Which of these 11 crystals of three elements has a longitudinal speed of sound of 5.9 km/s, within 0.1 km/s? I calculated the longitudinal speed of sound one candidate at a time with PET-MAD-S 1.6 in UPET.

The table lists the mean nearest-neighbour distance of each candidate, known from previous calculations.

| candidate | mean nearest-neighbour distance (Å) |
|---|---|
| GaIn6P7 (R3m) | 2.51 |
| TaSi4C5 (Imm2) | 1.91 |
| Zr2TiN (P6_3/mmc) | 2.48 |
| LiAlAg2 (Heusler) | 2.72 |
| CsPbF3 (cubic perovskite) | 2.62 |
| NaAgF2 (R-3m) | 2.33 |
| Pb2SeS (P4/mmm) | 3.04 |
| MgCuSe2 (P-6m2) | 2.53 |
| Nb2SeS (P-6m2) | 2.55 |
| Ca2AgPb (Amm2) | 3.17 |
| In2SbP (P4/mmm) | 2.91 |

The choice leans on earlier results for crystals of three elements, where a larger mean nearest-neighbour distance has mostly meant a lower longitudinal speed of sound. Starting with Pb2SeS, the calculated longitudinal speed of sound is 3.3 km/s. The result is below the target, so the next candidate should have a smaller mean nearest-neighbour distance. Zr2TiN has 2.48 Å and comes out at 6.0 km/s. So this crystal is the one, and no further candidates need checking.